We look for the biaxial strain in the (10-10) plane that brings the density of In6As5N (P31m) to 5.90 g/cm³ within 0.01 g/cm³, calculating with r2SCAN+D4 in the unnamed plane-wave code. The possible settings for a run are limited to -1, -0.5, 0, +0.5 and +1 %, so the answer has to be found among these values.

The first run, at 0 %, gives 5.83 g/cm³.

So far the result is too low. It is known that stretching a crystal usually lowers its density. The search therefore continues with −1 %, and the calculation returns 5.90 g/cm³.

This value satisfies the tolerance, so the protocol stops at this point.